This search covers 11 crystals that contain ruthenium. The goal is a maximum instantaneous d-shell moment of 1.47 μB, within 0.01 μB. Candidates are calculated one at a time with PBEsol+DMFT in w2dynamics. These calculations start from structures relaxed with r2SCAN. DMFT describes the paramagnet at 600 K. For each candidate, the maximum lasting d-shell moment is already known from previous calculations. The table collects them.

| candidate | structure | max. lasting moment of a d shell (μB) |
|---|---|---|
| SrRuO3 | cubic perovskite | 1.067 |
| TaRu3 | P6_3/mmc | 0.133 |
| TaInRu2 | Heusler | 0.056 |
| ZrHfRuN3 | P3m1 | 0.039 |
| Ta3Ru | P4/mmm | 0.057 |
| TaRuSb | half-Heusler | 0.000 |
| TaAlRu2 | Heusler | 0.000 |
| RuPb2 | P4/mmm | 0.230 |
| HfAl2Ru | F-43m | 0.038 |
| Al2Ru | P4/mmm | 0.052 |
| RuSi | Pnma | 0.117 |

Earlier data on crystals that contain ruthenium help here. In these, the maximum instantaneous d-shell moment is mostly larger where the maximum lasting d-shell moment is larger. This tells us which candidate to try.

1. TaRuSb is calculated first. Its maximum instantaneous d-shell moment is 1.44 μB.
2. The result is below the target. The next candidate should have a larger maximum lasting d-shell moment. We take Ta3Ru, whose maximum lasting d-shell moment is 0.057 μB. It gives 1.51 μB.
3. This is too high. So we pick a crystal with a smaller maximum lasting d-shell moment: HfAl2Ru, with 0.038 μB. It gives 1.47 μB.

This crystal meets the tolerance. The search ends after three runs.